### Searching crystals that contain germanium for a chosen minimum direct gap

We look for a minimum direct gap of 4.61 eV, within 0.20 eV, among 12 crystals that contain germanium. Each candidate is calculated separately. The method is r2SCAN, the program VASP. The crystal structures were relaxed beforehand with PBE.

We start from the mean atomic mass, which is known for all candidates:

```
candidate,structure,mean atomic mass (u)
GeSnSe2,R3m,87.32
HfGeO3,Amm2,59.82
SiGe2SnO8,Pmmm,35.00
GeSn2N4,P2_1/m,52.30
LiAgGeO3,Pmm2,39.24
HfTi2Ge3O9,P4/mmm,42.41
GeCO4,C2,24.77
SiGeO4,C222_1,27.45
SiGePb2O8,Pm,53.59
ZrHfGe2O8,Cm,45.25
Si3GeO8,P3m1,23.74
Mg2ZrGeO6,R3,30.85
```

Earlier results hold a useful hint for crystals that contain germanium. Those with a higher mean atomic mass tend to have a smaller minimum direct gap. So the mean atomic mass guides the search. We start with HfGeO3. The result is 3.37 eV. The value is below the target. Next comes ZrHfGe2O8, whose mean atomic mass is lower at 45.25 u. The result is 3.69 eV. This is too low. So we pick a crystal with a lower mean atomic mass: LiAgGeO3, with 39.24 u. It gives 1.51 eV. Against the rule of thumb, LiAgGeO3 takes us away from the target. The mean atomic mass is not the only factor. The search continues. Since the value is below the target, Si3GeO8 is chosen for its lower mean atomic mass of 23.74 u. Its result is 5.34 eV. The straight line through the last two results reaches the target at a mean atomic mass of about 26.69 u, and SiGeO4 (27.45 u) is closest among those left. It gives 4.90 eV. Too high. We need a higher mean atomic mass, so we take Mg2ZrGeO6 (30.85 u). It gives 4.74 eV. This is the crystal we want. It took six runs to find it.